Among 10 crystals of space group P-6m2 that contain selenium, one with a maximum zone-centre phonon frequency without LO shift of 241 cm⁻¹ within 8 cm⁻¹ is sought. Candidates are calculated one after another using PET-MAD-S 1.6+D3(BJ) in UPET 0.3.1. The candidates and their previously known mean atomic mass are as follows.

| candidate | mean atomic mass (u) |
|---|---|
| Al2SeS | 41.25 |
| AlSe | 52.98 |
| Ga4Se3S | 68.48 |
| In2SeS | 85.17 |
| MoSeS | 68.99 |
| InSe | 96.90 |
| GaSe | 74.35 |
| GaInSeS | 73.89 |
| Y4As2Se3 | 82.49 |
| WMoSe4 | 99.28 |

Earlier results for crystals of space group P-6m2 that contain selenium show that those with a higher mean atomic mass mostly have a lower maximum zone-centre phonon frequency without LO shift. This trend guides the choice of candidates.

The search begins with GaSe, whose maximum zone-centre phonon frequency without LO shift comes out as 305 cm⁻¹. As the result exceeds the target, the next candidate has a higher mean atomic mass. This is In2SeS, at 85.17 u, which gives 284 cm⁻¹. A result above the target calls for a crystal with a higher mean atomic mass. The next candidate, InSe (96.90 u), gives 233 cm⁻¹. This crystal is therefore the one sought, and the search ends.